Aim: find the biaxial strain in the (0001) plane at which AlAgSeS (R3m) has a density of 4.390 g/cm³, within 0.010 g/cm³. Calculations with PBEsol in the unnamed plane-wave code. Available settings for the runs: -3, -1.5, 0, +1.5 and +3 %. No other values can be run.

The first calculation, at 0 %, yields 4.453 g/cm³.

Value too high at this point. Because stretching a crystal usually lowers its density, the correction points toward +1.5 %. Run at +1.5 %: 4.385 g/cm³.

That meets the target 4.390 g/cm³ within tolerance. Search stopped after two runs.

By interpolation between the runs, the exact value 4.390 g/cm³ corresponds to about +1.39 %.